We sought the biaxial strain in the (001) plane at which the volume per atom of RbBa4Sb3O (I4/mcm) reached 38.12 Å³ to within 0.10 Å³, using PBE calculations in VASP. Only the settings -2, -1, 0, +1 and +2 % were accessible to the calculations.

We started at -1 %, which gave 37.40 Å³. The value was too low. Since stretching a crystal usually gives it more volume, the next run used +1 %, which gave 38.46 Å³. From a straight line through the last two points, the target lay at about +0.4 %. The run at 0 %, the nearest setting, gave 37.93 Å³. Between the neighbouring settings 0 % and +1 % the result passed the target of 38.12 Å³, but both values were outside the tolerance. We therefore recorded 0 %, whose value of 37.93 Å³ was closest, and noted that a straight line between the two results reached the target at about +0.4 %.